This search looks for the biaxial strain in the (100) plane that gives FeB (Pnma) an in-plane stress of -13.694 GPa, allowing 1.000 GPa. All runs are done in MACE with MACE-MPA-0. The settings at which a run can be performed are -2.4, -1.2, +1.2 and +2.4 %, and no intermediate values are available.

Run 1 is made at +2.4 %. Result: 10.727 GPa. +1.2 % is chosen next because the value so far is too high and more stretching needs more tensile stress. It gives 5.714 GPa.

By a linear estimate through the last two points, the target lies at about -3.4 %. The next run uses -2.4 % and yields -13.416 GPa. The run at -2.4 % gives -13.416 GPa, which meets the target of -13.694 GPa. The search is complete after three runs.

All runs are collected in the following table in chronological order.

| strain (%) | in-plane stress (GPa) |
|---|---|
| 2.4 | 10.727 |
| 1.2 | 5.714 |
| -2.4 | -13.416 |